Searching crystals of space group P3m1 that contain nitrogen for a chosen band gap

We have 11 crystals of space group P3m1 that contain nitrogen. We want one with a band gap of 2.3 eV, give or take 0.1 eV. Each candidate is calculated separately with HSE03 in VASP 6.6.1. The structures used here were not relaxed with the same method. They were relaxed beforehand with PBEsol.

The table below lists the mean atomic mass of every candidate. These values are already known.

```json
[
  {"candidate": "HfWN2", "mean atomic mass (u)": 97.59},
  {"candidate": "ScAl2N3", "mean atomic mass (u)": 23.49},
  {"candidate": "YScInN3", "mean atomic mass (u)": 48.45},
  {"candidate": "AlIn2N3", "mean atomic mass (u)": 49.77},
  {"candidate": "AlGaSbN", "mean atomic mass (u)": 58.12},
  {"candidate": "YAl2InN4", "mean atomic mass (u)": 39.21},
  {"candidate": "Sc2GaN3", "mean atomic mass (u)": 33.61},
  {"candidate": "AlGa5As2N4", "mean atomic mass (u)": 48.46},
  {"candidate": "ScAl2InN4", "mean atomic mass (u)": 33.72},
  {"candidate": "Al3AsPN", "mean atomic mass (u)": 33.47},
  {"candidate": "ScInN2", "mean atomic mass (u)": 46.95}
]
```

We can use earlier results for crystals of space group P3m1 that contain nitrogen. In these, a higher mean atomic mass usually comes with a smaller band gap. So the mean atomic mass helps us choose.

First we calculate ScAl2InN4. The result is 2.5 eV. The result is above what we want. We turn to YAl2InN4, which has a higher mean atomic mass of 39.21 u. Its calculation gives 2.2 eV. That is a match. The crystal meets the target of 2.3 eV, and the search ends after two runs.